**Finding the biaxial strain in the (0001) plane that gives Zn2SiSnO6 (R3) the wanted minimum direct gap**

At which biaxial strain in the (0001) plane does the minimum direct gap of Zn2SiSnO6 (R3) reach 2.28 eV, within 0.03 eV? We answer this with calculations using PBEsol in GPAW 26.7.0. For this question, the runs are limited to -1.2, 0, +1.2 and +2.4 %. Other settings cannot be computed here.

For a start, we try 0 %, which gives 2.45 eV.

This value is above the target. With only one run, we cannot yet tell which direction helps, so we try +1.2 % next and get 2.28 eV. We have hit the target of 2.28 eV closely enough, so no more runs are needed. In total the search took two runs.